The aim is to locate the biaxial strain in the (001) plane for which NbWMo2 (P2/m) has an in-plane stress of -8.03 GPa, accurate to 0.80 GPa, and CP2K 2026.2 calculations at the PBE level serve this purpose. In practice this question can only be addressed at -2, -1, +1 and +2 %, since these are the only settings at which runs are possible.

Starting at +1 %, one obtains 3.74 GPa.

The result so far was too high, and since more stretching needs more tensile stress, the next run used -2 %, which gave -8.13 GPa.

This value is within the tolerance of the target, so no further runs were needed, and the search was complete after two runs.

An interpolation between the runs places the exact value of -8.03 GPa at about -1.97 %.